The aim is to determine the biaxial strain in the (110) plane at which the density of Ba2ZrTiO6 (P4/mmm) reaches 6.054 g/cm³ to within 0.008 g/cm³. The question is addressed through calculations with PBE in VASP 6.6.1. Runs were possible at -1.5, -1, -0.5 and 0 % only, and the discussion below is confined to these settings.

At 0 %, the initial calculation yields a value of 6.028 g/cm³. At −0.5 %, the calculation gives 6.069 g/cm³. This setting was selected because the preceding value was too low and because stretching a crystal usually lowers its density. It follows that none of the available settings satisfies the criterion. The target of 6.054 g/cm³ lies between the values obtained at −0.5 % and 0 %, two neighbouring settings, but each deviates by more than the tolerance. The smaller deviation belongs to −0.5 %, at 6.069 g/cm³. By linear interpolation, the target would be reached at approximately −0.32 %.